We want to find the shear strain between [100] and [001] at which the mean nearest-neighbour distance of MgCoNi2C (P4/mmm) reaches 2.0194 Å, within 0.0006 Å. We answer this with calculations using PBEsol in the unnamed plane-wave code. The runs are limited to 0, +1.5, +3 and +4.5 %.

At 0 %, the first run gives 2.0233 Å.
The search started at one end of the range, and the result was too high. That leaves only the settings on one side. I chose +3 % for the next run. The result was 2.0155 Å.
From the last two runs, a straight line puts the target near +1.5 %. We use +1.5 %, which is nearest. This gives 2.0194 Å.
So the target of 2.0194 Å is met within the tolerance. It took three runs.